Finding a crystal with a chosen effective hole mass among crystals of space group Pm

Which of 13 crystals of space group Pm has an effective hole mass of 0.390 mₑ, within 0.060 mₑ? We calculate the effective hole mass one candidate at a time with PBE in GPAW 26.7.0. The candidates and their minimum direct gaps, known from earlier calculations, are listed below.

```
candidate    minimum direct gap (eV)
Al2GaSb2As                      0.44
Mg3Zn4CdTe8                     1.24
Al3SbAs2                        0.91
Si5SnC6                         1.19
Si2GeSnO8                       2.02
Mg3Cd5Te8                       1.13
MgZn3SeS3                       1.93
KNaTe2H2                        2.17
Al3InO6                         1.91
SiGeSn2O8                       1.22
AlGa2BAs4                       0.60
MgZn3O4                         1.26
Mg3Zn4CdSe8                     1.42
```

For crystals of space group Pm, earlier results indicate that the effective hole mass is mostly larger where the minimum direct gap is larger, and the search made use of this.

The search starts with Al2GaSb2As, for which the effective hole mass is 0.262 mₑ. The result is below the target, so AlGa2BAs4, with a larger minimum direct gap of 0.60 eV, is calculated next and gives 0.123 mₑ. The result for AlGa2BAs4 moved away from the target, against the rule of thumb, so the minimum direct gap is not all that counts. The search continues. Since the result lies below the target, we turn to a crystal with a larger minimum direct gap, namely Al3SbAs2 (0.91 eV), which yields 0.215 mₑ. A straight line through the last two results puts the target at a minimum direct gap of about 1.50 eV. Of the remaining candidates, Mg3Zn4CdSe8 comes closest (1.42 eV), and it gives 0.364 mₑ. Since this result lies within the tolerance, the crystal is the one sought, and no further candidates were needed.